Which biaxial strain in the (001) plane brings the band gap of MgPb2SeS2 (Imm2) to a set value?

The task is to find the biaxial strain in the (001) plane at which MgPb2SeS2 (Imm2) has a band gap of 0.21 eV, within 0.03 eV. Calculations with PBEsol in VASP 6.6.1 provide the answer. You can run the calculation only at -4.5, -3, -1.5 and 0 %.

A first calculation at 0 % gives 0.59 eV. The first value is too high, and the setting behind it already lies at the edge of the range. The remaining candidates all lie on one side, and -1.5 % comes next. It yields 0.40 eV.

A linear estimate from the last two runs points to about -3.0 %. You take the closest setting, -3 %, and get 0.20 eV. The value is within the tolerance, and the search ends after three runs.